Among 9 crystals of space group Cmmm that contain molybdenum, one with a mean nearest-neighbour distance of 2.74 Å, within 0.02 Å, was searched for by calculating candidates one by one with WC in SIESTA 5.4.2.

For every candidate, the mean atomic mass is available beforehand, as listed below.

```
candidate  mean atomic mass (u)
NbMoSi4                      50
W2MoSe9                      98
W2MoS9                       63
Ta5MoC6                      89
CoMoSi4                      45
WMo                         140
W2MoO9                       51
AgMo3                        99
NbMo3                        95
```

Guided by earlier results for crystals of space group Cmmm that contain molybdenum, candidates were chosen on the basis that a higher mean atomic mass mostly goes with a larger mean nearest-neighbour distance among them.

With NbMo3 as the first candidate, the mean nearest-neighbour distance is 2.71 Å.

With the value below the target, we turned to W2MoSe9, whose mean atomic mass is higher at 98 u, giving 2.45 Å.

Contrary to expectation, W2MoSe9 brought the result further away. Other factors besides the mean atomic mass play a role, and the search goes on. Being too low, the value calls for a higher mean atomic mass. For WMo, with 140 u, the result is 2.73 Å.

No other candidates were needed, because this crystal meets the target of 2.74 Å within the tolerance.